**Searching crystals of three elements for a chosen band gap**

In this example, the question is which of 11 crystals of three elements has a band gap of 3.30 eV, within 0.20 eV. We calculate the band gap for one candidate at a time, using B3LYP in the unnamed code. We already know the mean atomic mass of all candidates. It is listed below.

```
candidate	structure	mean atomic mass (u)
BaZrO3	cubic perovskite	55
Cs2HfI6	Fm-3m	134
CsCdCl3	cubic perovskite	70
SrMgF4	Cmc2_1	31
CsPbCl3	cubic perovskite	89
CsCaF3	cubic perovskite	46
ZnAl2O4	spinel	26
K2PtCl6	Fm-3m	54
BaSnO3	cubic perovskite	61
CsCdF3	cubic perovskite	60
CdAl2O4	spinel	33
```

Among crystals of three elements, those with a higher mean atomic mass have mostly shown a smaller band gap in earlier results. That rule guides the choice here. As a first try, CsCdF3 gives 5.49 eV. That is too high, so next is a crystal with a higher mean atomic mass: CsPbCl3, at 89 u. It gives 3.08 eV. This is too low, so a crystal with a lower mean atomic mass is taken next: CsCdCl3, with 70 u. It gives 3.40 eV. That does it: CsCdCl3 gives 3.40 eV, within range of 3.30 eV, after three runs.